**Screening point defects in crystals that contain tungsten for a target change in volume per atom**

We search 12 point defects in crystals that contain tungsten for one with a change in volume per atom of 0.89 % (to within 0.09 %), calculating candidates one by one with PET-OMat-S+D3(BJ) in UPET.

Earlier calculations give the distance to the site's neighbours of each candidate, listed below.

| candidate | crystal structure | defect | mean distance to neighbours (Å) |
|---|---|---|---|
| WSe2 | P6_3/mmc | Ge-doped, cell of 54 atoms | 2.5764 |
| WMo3Te4Se4 | P3m1 | Bi-doped, cell of 36 atoms | 2.8416 |
| ZrWN2 | P-6 | Hf-doped, cell of 36 atoms | 2.0945 |
| WMoSe3S | Cm | Sb-doped, cell of 24 atoms | 2.7470 |
| WS2 | P6_3/mmc | 12.5% Ga | 2.4365 |
| W2Mo2Se3S5 | P3m1 | 11.1% I | 2.7420 |
| WMo3SeS7 | P3m1 | 16.7% Re | 2.3994 |
| WMoSe2S2 | P3m1 | I-doped, +1.5% biaxial strain in the (0001) plane, cell of 24 atoms | 2.7399 |
| W3MoSe4S4 | P3m1 | As-doped, cell of 36 atoms | 2.5660 |
| WSeS | P3m1 | 16.7% Bi | 2.9648 |
| W3MoSe3S5 | Cm | 20% P | 2.4499 |
| HfWO5 | Cc | Ta-doped, cell of 28 atoms | 2.0050 |

Among point defects in crystals that contain tungsten, a larger distance to the site's neighbours has mostly gone with a larger change in volume per atom in earlier results. We use this to pick candidates.

Sb-doped WMoSe3S comes first, and its change in volume per atom is 1.89 %. The value is above the target. The next candidate should have a smaller distance to the site's neighbours. W3MoSe3S5 with 20% P has 2.4499 Å, and it gives -0.98 %. Drawing a straight line through the latest two results gives a distance to the site's neighbours of about 2.6435 Å. We calculate Ge-doped WSe2 (2.5764 Å) and obtain 0.80 %. This is the crystal we were after, which completes the search.